Goal: a mean nearest-neighbour distance of 1.50 Å, within 0.04 Å, among 13 crystals that contain boron. Candidates are calculated singly with PBE in VASP.

The following table gives the known mean atomic mass for every candidate.

```json
[
  {"candidate": "ScAl3Ga2B2N8", "structure": "Cm", "mean atomic mass (u)": 24.9},
  {"candidate": "AlB2N3", "structure": "R3", "mean atomic mass (u)": 15.1},
  {"candidate": "Ga3BP4", "structure": "R3m", "mean atomic mass (u)": 43.0},
  {"candidate": "TaAlB4", "structure": "Pmmm", "mean atomic mass (u)": 41.9},
  {"candidate": "Sc2PbB2Se7", "structure": "R32", "mean atomic mass (u)": 72.6},
  {"candidate": "GaBPN", "structure": "R3m", "mean atomic mass (u)": 31.4},
  {"candidate": "Ag3BS3", "structure": "R-3c", "mean atomic mass (u)": 61.5},
  {"candidate": "Ti3Ta3Si2B", "structure": "P31m", "mean atomic mass (u)": 83.7},
  {"candidate": "BAsO4", "structure": "P3_121", "mean atomic mass (u)": 25.0},
  {"candidate": "GaInBP3", "structure": "Cm", "mean atomic mass (u)": 48.0},
  {"candidate": "YScBN3", "structure": "P3m1", "mean atomic mass (u)": 31.1},
  {"candidate": "Y2B", "structure": "R-3m", "mean atomic mass (u)": 62.9},
  {"candidate": "LiB", "structure": "P6_3/mmc", "mean atomic mass (u)": 8.9}
]
```

Guide for the search: in earlier results for crystals that contain boron, a higher mean atomic mass mostly came with a larger mean nearest-neighbour distance.

We start with Sc2PbB2Se7 and obtain 2.18 Å. This is too high, so the next candidate has a lower mean atomic mass: BAsO4, at 25.0 u. It gives 1.52 Å. Its value matches the target of 1.50 Å within the tolerance, so this is the crystal we were looking for.